Finding the share of Te replaced by S that gives AlTe (rock salt) a set volume per atom

Search over share of Te replaced by S for AlTe (rock salt): the volume per atom should come to 24.71 Å³ within 0.40 Å³. Calculations: r2SCAN, GPAW. The available settings are 0, 25, 50, 75 and 100 %, and no runs can be made at other values.

Starting at 50 %, the result is 21.46 Å³. Below target. To find the direction, a second run at 100 %: 17.18 Å³. The last step moved away from the target, so 25 %, on the other side, is next. It gives 23.19 Å³. On a straight line through the last two runs, the target falls at about 6 %. The run at 0 %, closest to that, gives 24.83 Å³. This meets the target within the tolerance, and no further runs are needed.